We want to find which of 11 films that contain bromine has an electron affinity of 4.17 eV, within 0.06 eV. We calculate the electron affinity for one candidate at a time with PBEsol in VASP 6.6.1. From earlier calculations, I already know the band gap of every candidate:

| candidate | crystal structure | film | band gap (eV) |
|---|---|---|---|
| Li2Ag2BrCl3(11-20) | R3m | 9.5 Å | 2.305 |
| Tl2BrCl(11-20) | R-3m | 6.8 Å | 1.742 |
| AgBr(110) | – | 14 Å, Ag at the surface | 0.581 |
| Cs2PtBr4F2(110) | – | 8 Å, F at the surface | 1.645 |
| LiAlBr4(100) | Cmmm | 12.6 Å | 0.551 |
| Li4BrCl3(010) | C2/m | 9.1 Å | 4.744 |
| RbInBr4(010) | P2_1/c | 3.6 Å | 2.378 |
| SiGe2Br(001) | – | 10 Å, H-capped, Br at the surface | 0.622 |
| Cs2PtBr6(110) | Fm-3m | 15.0 Å | 1.293 |
| Ag5Br2Cl3(100) | Immm | 3.9 Å | 2.277 |
| Ag2IBr(11-20) | R3m | 8.9 Å | 1.702 |

Earlier results for films that contain bromine show that those with a larger band gap mostly have a smaller electron affinity. I use this to guide the choice.

We start with Cs2PtBr6(110), whose electron affinity comes out at 5.05 eV.

This is above the target, so we pick a crystal with a larger band gap next: Li2Ag2BrCl3(11-20), with a band gap of 2.305 eV. It gives 3.93 eV.

A linear estimate from the last two results points to a band gap of about 2.088 eV. Ag5Br2Cl3(100) comes closest among those left, with 2.277 eV, and gives 3.99 eV.

This is below the target, so we pick a crystal with a smaller band gap next: Tl2BrCl(11-20), with a band gap of 1.742 eV. It gives 3.47 eV.

With Tl2BrCl(11-20), the result moves the wrong way, contrary to the rule of thumb. This shows that more than the band gap matters, so we keep searching. To raise the result, we look for a crystal with a smaller band gap. Cs2PtBr4F2(110), at 1.645 eV, gives 4.18 eV.

The search stops here, after five runs, because this crystal meets the target closely enough.